**Screening crystals that contain strontium for a target elastic constant C12**

The goal is an elastic constant C12 of 65 GPa, within 3 GPa. We test 14 crystals that contain strontium one by one, using PBEsol in the unnamed plane-wave code. The mean nearest-neighbour distance of the candidates, from earlier calculations, is listed below.

```json
[
  {"candidate": "SrLiP (P-62m)", "mean nearest-neighbour distance (Å)": 2.8641},
  {"candidate": "SrCuPdGe2 (I-4m2)", "mean nearest-neighbour distance (Å)": 2.6487},
  {"candidate": "Sr2NiCuP2 (P-6m2)", "mean nearest-neighbour distance (Å)": 2.5663},
  {"candidate": "SrCdGe (P-6m2)", "mean nearest-neighbour distance (Å)": 2.8946},
  {"candidate": "SrCdSi (P-6m2)", "mean nearest-neighbour distance (Å)": 2.8559},
  {"candidate": "SrMgGe (P-6m2)", "mean nearest-neighbour distance (Å)": 2.9184},
  {"candidate": "Sr2Ca2BiSbO (I4mm)", "mean nearest-neighbour distance (Å)": 2.7565},
  {"candidate": "Sr5TeSe4 (I4/m)", "mean nearest-neighbour distance (Å)": 3.0765},
  {"candidate": "Sr5Br8Cl2 (P4/n)", "mean nearest-neighbour distance (Å)": 3.0305},
  {"candidate": "Sr2ScNbO6 (P4/mmm)", "mean nearest-neighbour distance (Å)": 2.1252},
  {"candidate": "BaSrTi2O6 (Fm-3m)", "mean nearest-neighbour distance (Å)": 2.1290},
  {"candidate": "BaSrMn2F12 (R-3m)", "mean nearest-neighbour distance (Å)": 1.9178},
  {"candidate": "BaSrBiCl (P4/mmm)", "mean nearest-neighbour distance (Å)": 3.2998},
  {"candidate": "SrPbO2 (P-3m1)", "mean nearest-neighbour distance (Å)": 2.5477}
]
```

For crystals that contain strontium, mean nearest-neighbour distance and elastic constant C12 mostly move in opposite directions in earlier results. A larger mean nearest-neighbour distance therefore suggests a lower elastic constant C12. The first candidate is Sr2ScNbO6. Its elastic constant C12 comes out at 81 GPa. Since the value is too high, we try SrPbO2. Its mean nearest-neighbour distance of 2.5477 Å is larger. The result is 91 GPa. The value for SrPbO2 moved away from the target. Thus mean nearest-neighbour distance is not the only factor. We go on. Since the value is too high, we try SrMgGe. Its mean nearest-neighbour distance of 2.9184 Å is larger. The result is 29 GPa. By a straight line through the last two points, the target lies near a mean nearest-neighbour distance of 2.7032 Å. We take Sr2Ca2BiSbO, with 2.7565 Å, and obtain 31 GPa. Since the value is too low, we try Sr2NiCuP2. Its mean nearest-neighbour distance of 2.5663 Å is smaller. The result is 63 GPa. This is the crystal sought. In total, five runs were made.